## Finding the biaxial strain in the (11-20) plane that gives Al3P2N (P3m1) its target in-plane stress

We want the biaxial strain in the (11-20) plane at which the in-plane stress of Al3P2N (P3m1) comes to 1.8 GPa, give or take 0.4 GPa. Calculations with r2SCAN in GPAW 26.7.0 should tell us. The settings available for runs are -1.6, -0.8, +0.8 and +1.6 %, and only those.

At +1.6 %, the first result is 3.3 GPa. So far the result is too high. We know that more stretching needs more tensile stress, so that points to +0.8 % as the next setting. It gives 1.7 GPa. Close enough to the target of 1.8 GPa, so we are done after two runs. Exactly 1.8 GPa would fall at about +0.850 %, going by interpolation between the runs.